The task is to find a maximum atomic spin moment of 0.5 μB, within 0.1 μB, among 10 crystals that contain sodium. Candidates are calculated one at a time using PBE in CP2K.

Earlier calculations give the density of states near the Fermi level of each candidate:

```
candidate   structure  DOS within 0.2 eV of the Fermi level (states/eV per atom)
NaLaNi2O4        Amm2                                                      0.324
Na2Ti2Sb2O     I4/mmm                                                      0.517
NaLiMn2S4          Pm                                                      0.541
NaLaRu2O6       I-42m                                                      0.518
NaLaVO4          I4mm                                                      0.505
NaNiO2           R-3m                                                      0.540
NaLuVO4          I4mm                                                      0.520
NaYVO4           I4mm                                                      0.510
Na2CoNiAs2      P-4m2                                                      0.570
NaVS2           P-3m1                                                      1.074
```

Among crystals that contain sodium, a higher density of states near the Fermi level has mostly gone with a larger maximum atomic spin moment in earlier results, and the search uses this as a guide.

First, Na2CoNiAs2: the result is 1.3 μB. Since the value is above the target, we turn to NaLaVO4, with a lower density of states near the Fermi level of 0.505 states/eV per atom. It returns 0.9 μB. To bring the value down, the next candidate has a lower density of states near the Fermi level. This is NaLaNi2O4 at 0.324 states/eV per atom, giving 0.5 μB. The result is close enough to 0.5 μB, and this crystal completes the search.